## Al2AsP (P-4m2): adjusting share of Al replaced by Ga to reach a chosen density

This search fixes the share of Al replaced by Ga for which Al2AsP (P-4m2) reaches a density of 3.6 g/cm³, give or take 0.1 g/cm³. Calculations: LDA, CP2K. The setup allows runs at 0, 25, 50 and 75 % and at no other settings.

We start at 0 % and get 3.1 g/cm³. Since the first run already uses an extreme setting and its value is too low, the search can only move one way. 50 % is next and gives 4.0 g/cm³. We fit a straight line to the last two runs, which hits the target near 28 %. The run at 25 %, closest to that, gives 3.6 g/cm³. This meets the target of 3.6 g/cm³, so no further runs are needed.